For Ni3Pb2S2 (R-3m), we seek the biaxial strain in the (0001) plane giving a density of 8.834 g/cm³, with a tolerance of 0.020 g/cm³, from r2SCAN calculations carried out in VASP 6.6.1. Calculations are available only at -2, -1, 0, +1 and +2 %.

The first run, at 0 %, gives 8.725 g/cm³.

The value so far is too low. Since stretching a crystal usually lowers its density, the next run used -1 %, which gave 8.823 g/cm³. With this, the search for 8.834 g/cm³ is complete after two runs.